# Density of AlGaIn2O6 (P-6m2) as a function of biaxial strain in the (0001) plane

Target: a density of 6.00 g/cm³ ± 0.01 g/cm³ for AlGaIn2O6 (P-6m2). Setting varied: biaxial strain in the (0001) plane. Method: PBEsol in SIESTA. Runs are available only at -1, 0, +1 and +2 %.

The first run, at 0 %, gives 6.12 g/cm³.

Because stretching a crystal usually lowers its density, a value that is too high calls for a move toward +1 %. That run gives 6.06 g/cm³.

From the last two runs, a straight line places the target at roughly +2.0 %, so the nearest available setting, +2 %, is run next and gives 6.00 g/cm³.

This meets the target of 6.00 g/cm³ within the allowed deviation. No further runs are needed.

The runs described above are summarized below in chronological order.

```
strain (%)  density (g/cm³)
0                      6.12
1                      6.06
2                      6.00
```